### A search among crystals of space group P2_1/m for a target band gap

The aim is to identify which of 8 crystals of space group P2_1/m has a band gap of 4.5 eV, to within 0.2 eV. The band gap is calculated with HSE06 in VASP, one candidate at a time. The crystal structures used in these calculations had previously been relaxed with PBEsol.

For all candidates, the mean atomic mass is known in advance and is given below.

```
candidate,mean atomic mass (u)
CrCdO2,49.10
ZrTiO4,33.85
RbHO,34.16
ZrTiS4,44.56
ZrTiSe4,75.83
HfSiGeN4,47.89
Ge2SiN4,32.77
TiMoS3,48.00
```

For crystals of space group P2_1/m, previous results suggest that the mean atomic mass and the band gap tend to move in opposite directions: those with a higher mean atomic mass mostly have a smaller band gap. This serves as a guide in the present search.

1. The calculation for ZrTiSe4, taken first, gives 0.9 eV.
2. To raise the result, a candidate with a lower mean atomic mass is selected, namely CrCdO2 (49.10 u). It yields 0.0 eV.
3. This departs from the rule of thumb: the result for CrCdO2 lies further from the target, so factors other than the mean atomic mass must also play a part. Since the result falls short of the target, the next candidate is chosen with a lower mean atomic mass. This is Ge2SiN4, with a mean atomic mass of 32.77 u, and its calculation yields 4.5 eV.

With this result, the crystal sought has been found, the target of 4.5 eV having been met after three runs.